**Which biaxial strain in the (001) plane brings the minimum direct gap of SnO2 (rutile) to a set value?**

For SnO2 (rutile), find the biaxial strain in the (001) plane that gives a minimum direct gap of 0.67 eV, to within 0.01 eV. You compute each setting with PBE in VASP 6.6.1. You can run the calculation only at -1.5, -1, -0.5 and 0 %.

Run one uses 0 % and returns 0.63 eV. Since the first run sits at an end of the available range and falls short of the target, the search continues on the one side that is left. The next run uses -1 % and gives 0.71 eV. A linear estimate from the last two runs points to about -0.50 %. You take the closest setting, -0.5 %, and get 0.67 eV. With this result the search is complete.